The task is to find the biaxial strain in the (001) plane at which the density of WSiGe (I4mm) reaches 10.583 g/cm³, within 0.010 g/cm³. This is answered by calculations with PBE in Quantum ESPRESSO. Runs are possible at 0, +0.5, +1 and +1.5 %, and at no intermediate or other setting.

Starting at 0 %, the calculation gives 10.832 g/cm³.
With the value too high, the choice of the next setting follows from physics: stretching a crystal usually lowers its density. The run at +0.5 % gives 10.747 g/cm³.
A straight line through the last two runs reaches the target at about +1.46 %. The nearest available setting is +1.5 %, which gives 10.578 g/cm³.
This is within the tolerance, and the search ends here.